The aim was a volume per atom of 16.243 Å³ for NbMo (CsCl type), within 0.007 Å³, by adjusting the strain along [110] under uniaxial stress. All runs were PBEsol calculations in VASP 6.6.1. The set-up only allows runs at -3, -2, -1 and 0 %, so I can't check any intermediate values.

The first run, at 0 %, gave 16.289 Å³.

So far the value had come out too high. As stretching a crystal usually gives it more volume, the sensible next step was -1 %, and that run gave 16.240 Å³.

That falls within the tolerance, so no further runs were needed.

Interpolating between the runs, exactly 16.243 Å³ would be reached at about -0.94 %.